At which share of O replaced by S does the lattice parameter a of MgZn4O5 (Imm2) come to 3.8423 Å, within 0.0300 Å? This was determined from PBEsol calculations performed in the unnamed plane-wave code. Runs are available at 0, 40, 60, 80 and 100 % and at no other settings.

At 40 %, the initial run gave a value of 3.4758 Å.

With the value too low and only one run available, the direction was uncertain, so a second calculation was carried out at 80 %. It gave 3.7067 Å.

The last step moved in the right direction but not far enough, so the next calculation was made further on, at 100 %. It gave 3.8229 Å.

With this value inside the tolerance, the search was concluded.

A complete record of these runs, given in the order in which they were performed, appears in the table below.

| share replaced (%) | a (Å) |
|---|---|
| 40 | 3.4758 |
| 80 | 3.7067 |
| 100 | 3.8229 |